# Which pressure gives BiSCl (Pnma) the minimum direct gap I want

The question here is which pressure gives BiSCl (Pnma) a minimum direct gap of 1.76 eV, within 0.01 eV. I calculated it with PBE+D3(BJ) in GPAW 26.7.0. The only settings available for runs are 0, 1.5, 3 and 6 GPa.

I began with 0 GPa and got 1.86 eV. The next run uses 1.5 GPa and gives 1.81 eV. I chose it because the first run, made at the extreme setting, gave a result that was too high, so only settings on one side were left.

A straight line through the last two runs reaches the target at about 3.0 GPa. The nearest setting available is 3 GPa, which gives 1.78 eV. Still short of the target in the same direction. At 6 GPa the result is 1.76 eV. This meets the target of 1.76 eV within the tolerance, and I stopped after four runs.